**Looking among crystals that contain thorium for one with the wanted electronic permittivity**

The task is to pick out, from 9 crystals that contain thorium, a crystal whose electronic permittivity is 4.088 within 0.200. Each candidate is calculated in turn with r2SCAN, using the unnamed plane-wave code. From earlier calculations, the minimum direct gap of each candidate is already known. Here they are:

```
candidate          minimum direct gap (eV)
ThO2 (Pnma)                            4.0
Th2SN2 (I4/mmm)                        2.4
Th2SeN2 (I4/mmm)                       2.3
ThCs2F6 (P-62m)                        7.1
ThO2 (rutile)                          4.8
ThCN (C2/m)                            2.2
ThO2 (fluorite)                        5.0
ThSiO4 (I4_1/amd)                      5.7
ThHf2O6 (C2/m)                         5.7
```

The choice was guided by earlier results for crystals that contain thorium, where those with a larger minimum direct gap mostly had a lower electronic permittivity. The first candidate was ThCs2F6, with an electronic permittivity of 2.413. Too low, so the search moved to a smaller minimum direct gap. The next candidate, ThHf2O6 with 5.7 eV, gave 4.008. Since that is close enough to 4.088, this crystal is the one the search was meant to find, and the search ends after two runs.